We search 13 crystals that contain phosphorus for a density of 6.690 g/cm³, within 0.200 g/cm³, calculating one candidate at a time with AM05 in VASP 6.6.1. The mean atomic mass is already known for every candidate and is listed below:

| candidate | mean atomic mass (u) |
|---|---|
| In4Sb3P (P-43m) | 107 |
| TaNb2WP4 (Amm2) | 84 |
| NbP (NiAs type) | 62 |
| GaInP2 (P-4m2) | 62 |
| BaPbP (P-6m2) | 125 |
| Al2Ga2InP5 (Imm2) | 46 |
| CaAgP (P-62m) | 60 |
| Sr2NiCuP2 (P-6m2) | 60 |
| TaP (P-62m) | 106 |
| SrPbPBr (Pmm2) | 101 |
| In5Sb4P (R3m) | 109 |
| TiPN3 (Amm2) | 24 |
| Ga3CuP2S2 (P-4m2) | 50 |

For crystals that contain phosphorus, earlier results indicate that the mean atomic mass and the density mostly rise together, with a higher mean atomic mass going with a higher density. We let this guide the search. Beginning with GaInP2, we find a density of 4.505 g/cm³. As this falls short, the next choice is SrPbPBr, whose mean atomic mass of 101 u is higher, and its result is 4.042 g/cm³. Contrary to the rule of thumb, SrPbPBr takes us further from the target. The mean atomic mass evidently does not decide everything, and we go on from here. Since the result is below the target, we turn to a crystal with a higher mean atomic mass, namely BaPbP (125 u). It gives 6.611 g/cm³. This crystal satisfies the target of 6.690 g/cm³, which ends the search.